We look among 14 crystals that contain scandium for a band gap of 0.6 eV within 0.1 eV, calculating one candidate after another with PBE in VASP.

From earlier calculations, the candidates have the following mean nearest-neighbour distances.

| candidate | structure | mean nearest-neighbour distance (Å) |
|---|---|---|
| ScBi | rock salt | 3.017 |
| ScAl2GaO6 | Cm | 1.893 |
| Sc3Al2Ga2InO12 | R3 | 1.960 |
| Sc5Zr3Si8 | C2 | 2.603 |
| ScTaPb2S6 | Fm-3m | 2.631 |
| Sc4GaN5 | I4/mmm | 2.201 |
| Sc2ZnO4 | spinel | 2.072 |
| ScAlIn2N4 | P3m1 | 2.053 |
| ScPtSb | half-Heusler | 2.768 |
| LaScO3 | C2/m | 2.168 |
| Sc2SO2 | I4/mmm | 2.272 |
| ScGa2As3 | Cm | 2.518 |
| Cs2ScAuI6 | P4/mmm | 3.117 |
| ScZn5 | P6/mmm | 2.644 |

In earlier results for crystals that contain scandium, mean nearest-neighbour distances and band gaps mostly move in opposite directions, a larger mean nearest-neighbour distance going with a smaller band gap. This guides the choice. The first candidate is ScAlIn2N4, with a band gap of 0.9 eV. Too high. Next is LaScO3, whose mean nearest-neighbour distance is larger (2.168 Å). Result: 3.7 eV. LaScO3 contradicts the rule of thumb, moving away from the target. The mean nearest-neighbour distance is not all that counts, and the search goes on. To come down, the search turns to a larger mean nearest-neighbour distance: ScBi (mean nearest-neighbour distance 3.017 Å) yields 0.0 eV. A linear estimate places the target near a mean nearest-neighbour distance of 2.879 Å. Of the remaining candidates, ScPtSb (2.768 Å) is closest and yields 0.6 eV. This is the crystal sought. The search took four runs.